## Finding the biaxial strain in the (001) plane that gives CuPtSn2 (Pnnm) a chosen mean nearest-neighbour distance

At which biaxial strain in the (001) plane does the mean nearest-neighbour distance of CuPtSn2 (Pnnm) reach 2.660 Å, within 0.004 Å? Calculations with PBE in Quantum ESPRESSO answer this. The choice is limited to -3, -1.5, 0, +1.5 and +3 %, since runs are possible only there.

At 0 %, the first run gives 2.683 Å. The value so far is too high. Since stretching a crystal usually moves its atoms apart, the next setting is -1.5 %, which gives 2.660 Å. That is close enough to 2.660 Å. The search needed two runs in all.